Finding the pressure at which Zn4TeSe2S (Pmm2) reaches a target mean nearest-neighbour distance

We look for the pressure that brings the mean nearest-neighbour distance of Zn4TeSe2S (Pmm2) to 2.431 Å (tolerance 0.002 Å), calculating with Stillinger-Weber in LAMMPS 22 Jul 2025. Calculations can be done at 0, 1, 2 and 4 GPa and at no other setting.

Run one is at 0 GPa and yields 2.440 Å. The value so far is too high. Since pressure usually brings the atoms closer together, the next setting to try is 2 GPa. It gives 2.421 Å. The last two runs, joined by a straight line, point to about 0.9 GPa. So the next run is at 1 GPa, the nearest setting available, and it gives 2.430 Å. Close enough to the target of 2.431 Å. The search ends after three runs.